I want to find the strain along [001] under uniaxial stress at which Mg2SiGeN4 (Pc) has a uniaxial stress of 1.83 GPa, within 0.30 GPa. For this I use PBE in VASP 6.6.1. For this question I work with the settings -1.5, -0.75, +0.75 and +1.5 % only, because those are the ones at which a run can be done.

The first run, at -0.75 %, gives -1.65 GPa. I have a value that is too low. Because more stretching needs more tensile stress, the next setting to try is +0.75 %, and it yields 1.67 GPa. That meets the target 1.83 GPa within the tolerance, and I stop.